Calculations with r2SCAN, run in VASP, are used to find the biaxial strain in the (001) plane at which Hf2Ti3NbN6 (C2/m) has an in-plane stress of -14.056 GPa to within 1.000 GPa. The available settings are limited to -2, -1, +1 and +2 %.

A first run at +2 % yields 11.443 GPa. So far the value is too high. It is known that more stretching needs more tensile stress. Accordingly, +1 % is tried next and gives 5.992 GPa.

The straight line through the two most recent runs meets the target at about -2.7 %. At -2 %, the nearest setting, the result is -13.833 GPa. That meets the target of -14.056 GPa within the tolerance, and the search stops after three runs.